The aim is to find the strain along [1-100] under uniaxial stress at which the band gap of MgSiO3 (R32) equals 6.906 eV to within 0.020 eV. Calculations were performed with HSE06@PBE in GPAW. Structural relaxation was carried out beforehand with PBE. The computed settings are restricted to -2.4, -1.2, 0, +1.2 and +2.4 %.

At -1.2 %, the first calculation yields 6.855 eV. This is below the target. A single run does not show which direction to take, so a second run was made at +1.2 %, giving 6.693 eV.

A linear estimate based on the last two runs gives about -2.0 %. Of the available settings, -2.4 % is closest. It yields 6.904 eV. The run at -2.4 % gives 6.904 eV, which meets the target of 6.906 eV. The search required three runs.